# The work function of TaSi2 (P6_222) as a function of thickness of a film with (0001) faces

The question considered here is the thickness of a film with (0001) faces at which TaSi2 (P6_222) attains a work function of 4.189 eV, with a tolerance of 0.001 eV. Calculations with PBE, carried out in GPAW, are used to answer it. Calculations are available only at 4.4, 6.6, 8.8 and 11 Å.

A first calculation at 4.4 Å yields 4.345 eV. A value that is too high at the very edge of the range leaves only one direction open. Accordingly, 6.6 Å is tried next, with a result of 4.195 eV. The result approached the target without reaching it, so the search continues in the same direction. At 8.8 Å the value is 4.193 eV. Since the previous step went the right way but fell short, the next setting lies further on, at 11 Å. It gives 4.190 eV. This lies within the tolerance, and no further runs are required.